Tuning the transverse strain of Al6Sb2As3P (Pmm2) by strain along [010] under uniaxial stress

Runs with MACE-MPA-0+D3(BJ) in MACE search for the strain along [010] under uniaxial stress that brings the transverse strain of Al6Sb2As3P (Pmm2) to 0.7 %, within 0.1 %. The available settings are -2.4, -1.2, +1.2 and +2.4 %, and nothing in between can be run.

The first run, at +1.2 %, gives -0.4 %. Current value: too low. It is known that a crystal that is stretched in one direction usually shrinks across it. Accordingly, -2.4 % comes next and gives 0.8 %.

Close enough to 0.7 %. The search stops after two runs. Between the runs, exactly 0.7 % would fall near -2.10 %.